Locating the pressure at which SnSiO4 (P2_1/c) reaches a target minimum direct gap

SnSiO4 (P2_1/c): the pressure is sought at which the minimum direct gap equals 2.395 eV within 0.020 eV. Runs use revTPSS in VASP. Structures: relaxed with PBEsol prior to these calculations. Runs are available only at 0, 2.5, 5 and 7.5 GPa.

At 5 GPa the result is 2.503 eV. Since the value is too high and a single run gives no direction, the next run is at 7.5 GPa. Result: 2.605 eV. A straight line through the last two runs reaches the target at about 2.4 GPa. The nearest available setting, 2.5 GPa, gives 2.399 eV. The result lies within tolerance. Total: three runs.

The table gives every run in chronological order.

```
pressure (GPa)  minimum direct gap (eV)
5                                 2.503
7.5                               2.605
2.5                               2.399
```